GeSnSe4 (I-4): band gap controlled by biaxial strain in the (001) plane

To locate the biaxial strain in the (001) plane that brings the band gap of GeSnSe4 (I-4) to 1.97 eV (tolerance 0.01 eV), we carried out a series of HSE06@PBE calculations with GPAW. The structures entering these calculations had been optimized with PBEsol. Calculations are available only at the following settings: -0.8, 0, +0.8 and +1.6 %.

The first setting, 0 %, gives a value of 2.01 eV.
The result is too high. Because one run does not reveal the trend, a further calculation at -0.8 % was carried out, giving 1.98 eV.
The result is within the tolerance, so no further runs were required.